Finding the biaxial strain in the (11-20) plane that gives TiVC2 (R-3m) a set mean nearest-neighbour distance

Task: find the biaxial strain in the (11-20) plane at which the mean nearest-neighbour distance of TiVC2 (R-3m) reaches 2.055 Å within 0.003 Å, using GFN1-xTB calculations in tblite. The search is restricted to the settings -3, -2, -1 and 0 %.

At 0 %: 2.077 Å. The value is too high. Since stretching a crystal usually moves its atoms apart, the next setting is -2 %, which gives 2.033 Å.

The last two runs, joined by a straight line, point to about -1.0 %. At -1 %, the closest available, the result is 2.055 Å. The target of 2.055 Å is met within the tolerance, and the search stops here.